Searching crystals of space group Cc for a chosen band gap

Task: pick out, from 10 crystals of space group Cc, one with a band gap of 4.395 eV (within 0.200 eV). The band gap comes from LDA runs in CP2K, one crystal per run. The geometries come from an earlier relaxation with PBE.

The mean atomic mass of each candidate is known in advance. Here it is.

| candidate | mean atomic mass (u) |
|---|---|
| SiGeN2O | 28.95 |
| SiO2 | 20.03 |
| SiGeO4 | 27.45 |
| GaCuSeS | 61.08 |
| Si3Ge3N8 | 29.59 |
| ZrTiN2O | 36.62 |
| Al3SbP2 | 44.11 |
| Si2GeN4 | 26.40 |
| In3SbP2 | 88.03 |
| B3SbP2 | 36.02 |

Earlier work on crystals of space group Cc helps here. In those crystals, the band gap mostly falls as the mean atomic mass rises. So we pick candidates accordingly.

Start with ZrTiN2O. The calculated band gap is 1.561 eV. That is too low. So we pick a crystal with a lower mean atomic mass: SiO2, whose mean atomic mass is 20.03 u. It gives 6.785 eV. A straight line through the last two results puts the target at a mean atomic mass of about 27.62 u. Of the candidates left, SiGeO4 comes nearest, at 27.45 u, and it gave 4.352 eV. That matches 4.395 eV. The search ends after three runs.